To find where the minimum direct gap of Ba2ZnHgO4 (P4/mmm) equals 2.40 eV within 0.02 eV, we vary the biaxial strain in the (001) plane and calculate each setting with HSEsol in VASP. All crystal structures are relaxed beforehand with PBE. We compute this quantity only at -2, -1, 0 and +1 %.

We start at 0 % and obtain 2.29 eV.

The value falls short of the target. Since one run does not reveal the direction, we calculate a second point at -1 % and obtain 2.05 eV.

We reverse direction and run at +1 %, because the last step led away from the target, and obtain 2.40 eV.

The result meets the tolerance, and no further runs are needed.

For reference, the table below gives each run in chronological order.

```
strain (%)  minimum direct gap (eV)
0                              2.29
-1                             2.05
1                              2.40
```